Tuning the minimum direct gap of InF3 (R-3c) by thickness of a film with (11-20) faces

At which thickness of a film with (11-20) faces does InF3 (R-3c) have a minimum direct gap of 3.621 eV, within 0.030 eV? This is determined with r2SCAN+D4 calculations in the unnamed plane-wave code. Geometries come from an earlier relaxation with PBEsol. The answer must come from runs at 5.4, 8.1, 10.8 and 13.5 Å, since these are the only settings that can be computed.

Starting at 10.8 Å gives 3.749 eV. The value is above target. To find the direction, the next run is at 5.4 Å: 4.265 eV. The step moved away from the target, so 13.5 Å is tried instead: 3.636 eV. With this result inside the tolerance, the search ends. It took three runs.